# Selecting one of the crystals that contain scandium by its band gap

The search covered 12 crystals that contain scandium, and the aim was a band gap of 2.115 eV, within 0.100 eV. The band gap was obtained for each candidate in turn with AM05 in VASP. The crystal structures had been relaxed beforehand with PBEsol.

Already known for all candidates was the mean atomic mass, as shown in the following table.

\begin{tabular}{lrr}
\hline
candidate & structure & mean atomic mass (u) \\
\hline
SrCaScReO6 & R-3m & 45.5 \\
SrSc2SnO6 & R32 & 39.2 \\
K3ScF6 & Fm-3m & 27.6 \\
ScVPt2 & Amm2 & 121.5 \\
ScAl2GaInN5 & Cm & 35.3 \\
SrSc2TiO6 & R32 & 32.1 \\
ScInSi2O7 & C2/m & 29.8 \\
ScTaPt2 & Amm2 & 154.0 \\
ScTiN2 & P-3m1 & 30.2 \\
ScIn4SbAs5N & P3m1 & 84.6 \\
YSc2InN4 & P2/m & 43.7 \\
Sc3Al2InN6 & C2/m & 32.3 \\
\hline
\end{tabular}

The selection was guided by earlier results for crystals that contain scandium, in which the band gap was mostly smaller where the mean atomic mass was higher. For K3ScF6, the first candidate, the band gap was 6.509 eV. Since the result was too high, the search moved to ScVPt2, a crystal with a higher mean atomic mass of 121.5 u. Its value was 0.000 eV. A straight line through the last two results put the target at a mean atomic mass of about 91.0 u. Of the candidates left, ScIn4SbAs5N came nearest, at 84.6 u, and it gave 0.000 eV. This was too low, so a crystal with a lower mean atomic mass was taken next: SrSc2SnO6, whose mean atomic mass was 39.2 u. It gave 1.439 eV. Since the result was too low, the search moved to ScInSi2O7, a crystal with a lower mean atomic mass of 29.8 u. Its value was 3.657 eV. A straight line through the two most recent results met the target at a mean atomic mass of about 36.3 u. Since ScAl2GaInN5 came nearest with 35.3 u, it was taken next and gave 2.139 eV. The crystal examined last was accordingly the one being looked for.